Share of In replaced by Sc and the lattice parameter a of GaIn3N4 (Cm)

Using VASP 6.6.1 with PBE, runs for GaIn3N4 (Cm) at different values of share of In replaced by Sc are made until the lattice parameter a comes within 0.080 Å of 11.432 Å. We can run at 0, 33.3, 66.7, 83.3 and 100 %, with nothing in between.

A first run is made at 33.3 % and gives 12.683 Å. Above target so far. To find out which way to go, the next run is at 0 % and gives 12.827 Å. Since the value moved the wrong way, 83.3 %, on the other side, is tried next and gives 11.449 Å. Close enough to 11.432 Å. Done after three runs.